For Sn3TeSe2 (P-3m1), the question is which biaxial strain in the (0001) plane gives a density of 6.43 g/cm³ within 0.01 g/cm³. It is answered with PBEsol calculations, run in VASP. Calculations can be run only at the settings -1.5, -0.75, 0, +0.75 and +1.5 %, so the answer has to be taken from among these values.

At 0 %, the first run yields 6.39 g/cm³. It is known that stretching a crystal usually lowers its density. As the value obtained so far is too low, the search moves to -1.5 %, and the result there is 6.48 g/cm³. Drawing a straight line through the two latest points puts the target at roughly -0.67 %. At -0.75 %, the nearest available setting, the result is 6.43 g/cm³. This is within the tolerance of the target, so the search ends after three runs.